## Finding the biaxial strain in the (001) plane for a target in-plane stress in Al2Ga3InN6 (Cm)

We look for the biaxial strain in the (001) plane at which Al2Ga3InN6 (Cm) has an in-plane stress of 9.2 GPa. A deviation of up to 1.0 GPa is accepted. The calculations use LDA in VASP 6.6.1. The only settings that can be computed are -3, -1.5, +1.5 and +3 %.

A first calculation at -3 % yields -11.4 GPa. The last value was too low. It is known that more stretching needs more tensile stress. We therefore try +1.5 %. With this setting the result is 5.0 GPa. By a linear estimate, the target lies at about +2.7 %. We take the nearest available setting, +3 %. The result is 9.5 GPa. This value is close enough to 9.2 GPa. The search ends after three runs.